# Search for the pressure that gives YS (rock salt) a target density

The search concerns YS (rock salt): which pressure gives a density of 5.199 g/cm³, within 0.010 g/cm³? It is carried out with PBEsol in ABINIT 10.8.3. Runs are restricted to the settings 0, 1.5, 3, 4.5 and 6 GPa.

The search begins at 0 GPa, which gives 4.939 g/cm³.

The value so far is too low. Since pressure raises the density, 1.5 GPa was run next. It gave 5.009 g/cm³.

A straight line through the two latest results meets the target at about 5.6 GPa. The setting 6 GPa is taken as nearest and gives 5.202 g/cm³.

The target of 5.199 g/cm³ is met within the tolerance. The search is complete after three runs.